The aim is to find the share of As replaced by P that brings the density of Ga2SbAs (P3m1) to 5.184 g/cm³, to within 0.020 g/cm³. Calculations use PBE in VASP. Runs can only be done at 0, 33.3, 66.7 and 100 %.

We start at 100 % and obtain 4.801 g/cm³. Since the opening run used a limiting setting and its value was too low, only one side is left to try. Running 66.7 % next gives 4.942 g/cm³. Linearly, the last two runs point to about 10 %. Running at 0 %, the nearest available, yields 5.194 g/cm³. Since this falls within the tolerance, no further run is needed.